Goal: a lattice parameter c of 3.998 Å for La2ScTiO6 (P4/mmm), within 0.002 Å, by tuning the pressure. Calculations: SevenNet-0 in SevenNet 0.13.0. I can only run the calculations at 0, 1.5, 3, 4.5 and 6 GPa.

The first run, at 0 GPa, gives 4.037 Å.

The current value is too high, and pressure usually shortens the lattice parameters. That points me to 1.5 GPa, which came out at 4.023 Å.

The last two runs, joined by a straight line, point to about 4.2 GPa. The closest I can take is 4.5 GPa, which gives 3.998 Å.

That matches 3.998 Å within tolerance. Done.